### Finding the number of layers that gives ZnCd3Se4 (I-42m) a target band gap

Which number of layers gives ZnCd3Se4 (I-42m) a band gap of 2.41 eV, to within 0.09 eV? Runs with GLLB-SC in GPAW settle the question. You start from structures that were already relaxed with PBE+D3(BJ). You can run the calculation only at 1, 2, 3 and 5 layers.

The first run, at 5 layers, gives 1.70 eV.

Since the first run sits at an end of the available range and falls short of the target, the search continues on the one side that is left. The next run uses 3 layers and gives 2.04 eV.

Still short of the target, you push on to 2 layers. The result is 2.45 eV.

With this result the search is complete.